The density of ZrHfTa2O8 (Pm) as a function of strain along [100] under uniaxial stress

The question for ZrHfTa2O8 (Pm) is which strain along [100] under uniaxial stress puts its density at 9.69 g/cm³, allowing 0.01 g/cm³ either way. We find out with PBEsol calculations in VASP. Only the settings -4.5, -3, -1.5 and 0 % were available for the calculations.

Starting with -4.5 %, we get 9.79 g/cm³. The value so far is too high. Since stretching a crystal usually lowers its density, the next setting should lie on the side that corrects this, so we try -1.5 %, which gives 9.69 g/cm³. With this result inside the tolerance, we can stop the search.